At which biaxial strain in the (0001) plane does the volume per atom of Si5SnC6 (P3m1) reach 10.93 Å³, within 0.02 Å³? Calculations with PET-OMat-S in UPET can answer this. Runs were possible at a fixed set of settings only. These were -2.4, -1.6, -0.8 and 0 %.

A first calculation at −0.8 % gives 11.25 Å³. The search tries −2.4 % next and gets 10.94 Å³. The reason for this choice is simple. The value was too high, and stretching a crystal usually gives it more volume. This is close enough to the target of 10.93 Å³. The search stops after two runs.